The band gap of SnPbB12 (P4/mmm) should come to 1.456 eV, within 0.005 eV. Calculations in GPAW 26.7.0 with HSE06@PBE show at which pressure this happens. A prior relaxation with PBE supplies the structures used here. Runs are possible only at 0, 3, 6 and 12 GPa.

The first try uses 0 GPa and yields 1.351 eV. The opening run takes an extreme setting. Its value comes out too low, so only the settings on one side stay in play. Next is 3 GPa, which gives 1.379 eV. The last two runs, joined by a straight line, point to about 11.2 GPa. The next run, at 12 GPa, the nearest available setting, gives 1.457 eV. With this result inside the tolerance, the search ends. It takes three runs in all.